For KSbS2 (C2/c), the effective hole mass should reach 1.08 mₑ, within 0.01 mₑ. The biaxial strain in the (001) plane needed is found with AM05 in SIESTA. Calculations are available only at -0.75, 0, +0.75 and +1.5 %.

The first result, at −0.75 %, is 1.01 mₑ.

Too low at the end of the range: the first run leaves only one side to search. Running 0 % next gives 1.08 mₑ. This is within the tolerance, so the search ends after two runs.